The goal is a band gap of 2.793 eV, within 0.200 eV, among 10 crystals of two elements. We calculate candidates one by one with QSGW in VASP 6.6.1. A relaxation with r2SCAN provides the crystal structures for these calculations. For each candidate we already know the mean atomic mass, as listed below.

| candidate | structure | mean atomic mass (u) |
|---|---|---|
| MgO | rock salt | 20 |
| SiSe2 | I-42d | 62 |
| SrO | rock salt | 52 |
| SiGe | P6_3mc | 50 |
| InP | P4_2/mnm | 73 |
| SiC | P6_3mc | 20 |
| AlN | rock salt | 20 |
| ZnO | P6_3/mmc | 41 |
| SiS2 | I-42d | 31 |
| MgTe | NiAs type | 76 |

Earlier results for crystals of two elements suggest a rule of thumb. If the mean atomic mass is higher, the band gap is mostly smaller, and this steers the search.

First comes SiS2, with a result of 5.042 eV. The result is too high. Next comes SiGe, whose mean atomic mass is higher at 50 u, and it yields 1.258 eV. Fitting a straight line to the last two results gives about 42 u for the mean atomic mass. The closest candidate left is ZnO (41 u), which yields 4.057 eV. No untried candidate lies in the range the search now points to. The results and the search rule call for a mean atomic mass between 41 u and 50 u. The closest we get is 4.057 eV, for ZnO, so the search ends without a match.